A crystal with a chosen ionisation energy among films with (11-20) faces that contain tellurium

Here is how I searched the 12 films with (11-20) faces that contain tellurium for one with an ionisation energy of 4.7 eV, to within 0.1 eV. Each ionisation energy was calculated separately with PBE0@PBE in GPAW. For the structures, I took the ones previously relaxed with PBE.

For each candidate, the band gap is known from earlier calculations. Here they are:

| candidate | crystal structure | film | band gap (eV) |
|---|---|---|---|
| ZnCdTe2(11-20) | R3m | 9.0 Å | 2.93 |
| Cd2TeSe(11-20) | P3m1 | 9.1 Å | 2.82 |
| MgZnTe2(11-20) | P3m1 | 11.2 Å | 3.46 |
| SnPbTeSe(11-20) | R3m | 8.9 Å | 1.90 |
| MgZnCdTe3(11-20) | P3m1 | 9.1 Å | 3.20 |
| Zn2TeSe(11-20) | R3m | 4.2 Å | 3.94 |
| Cd3Te2Se(11-20) | P3m1 | 9.2 Å | 2.65 |
| SrCaTeS(11-20) | R3m | 4.4 Å | 3.89 |
| MgCdTe2(11-20) | R3m | 13.9 Å | 3.03 |
| GeTe(11-20) | R3m | 10.6 Å | 1.63 |
| BeCdTeSe(11-20) | P3m1 | 12.5 Å | 2.99 |
| Ge2PbTe3(11-20) | – | 13 Å, Pb at the surface | 1.47 |

The choice was guided by earlier results for films with (11-20) faces that contain tellurium, where those with a larger band gap mostly also have a higher ionisation energy.

For SnPbTeSe(11-20), the first one I calculated, the result was 5.3 eV.

Since the result was above the target, I moved to Ge2PbTe3(11-20), with a smaller band gap of 1.47 eV, and got 4.7 eV.

That makes this crystal the one being looked for, and the search stops here.